The target is a formation energy of -0.46 eV/atom, with a tolerance of 0.03 eV/atom. There are 11 crystals of three elements to choose from. We calculate them one at a time, with PBEsol in VASP. Here is a table of the mean nearest-neighbour distance for all candidates. The values come from earlier calculations.

| candidate | structure | mean nearest-neighbour distance (Å) |
|---|---|---|
| Al2HgS4 | I-4 | 2.3038 |
| Cd5SeS4 | R3m | 2.5360 |
| In7Sb2P5 | R3m | 2.5798 |
| Mg4HfN4 | P-43m | 2.1041 |
| ScGaN2 | P4/nmm | 2.0625 |
| LaScAl4 | Pmma | 2.8576 |
| VMn2Si | Heusler | 2.4254 |
| ZrTiSi2 | Pmmm | 2.6961 |
| AlCuPt | half-Heusler | 2.4636 |
| Cs4N3Cl3 | Cm | 2.6441 |
| In2NiF4 | I4/mmm | 2.2300 |

Earlier results for crystals of three elements show a trend. Those with a larger mean nearest-neighbour distance mostly have a higher formation energy. We use this to guide our choice.

Our first choice is VMn2Si. For it we obtain -0.60 eV/atom.

The value lies below the target. The next candidate should have a larger mean nearest-neighbour distance. Cd5SeS4 has 2.5360 Å, and it gives -0.60 eV/atom.

This falls short of the target. Next we look for a larger mean nearest-neighbour distance. We take Cs4N3Cl3, whose mean nearest-neighbour distance is 2.6441 Å. It yields -0.92 eV/atom.

With Cs4N3Cl3, we got further from the target. The rule of thumb did not work here. Other things besides the mean nearest-neighbour distance matter. The search goes on. Since the value is too low, the search moves to a larger mean nearest-neighbour distance. The next candidate is LaScAl4, with 2.8576 Å. It gives -0.46 eV/atom.

So this crystal matches the target of -0.46 eV/atom. We can stop the search now.